At what biaxial strain in the (010) plane does the minimum direct gap of Zn6Te5S (Cm) reach 0.65 eV, to within 0.01 eV? We answer this with PBE calculations in VASP 6.6.1. Since calculations could be done at -1, 0, +1 and +2 % only, the question must be answered among these values.

A first calculation at -1 % yields 0.81 eV.

Starting from the end of the range gave a value that was too high. That leaves settings on one side only. With 0 % the result is 0.75 eV.

The linear estimate from the last two runs is about +1.7 %. The nearest setting we can use is +2 %, giving 0.55 eV.

A straight line through the last two runs reaches the target at about +1.0 %. The nearest available setting is +1 %, which gives 0.65 eV.

With 0.65 eV at +1 %, the target of 0.65 eV is met, after four runs.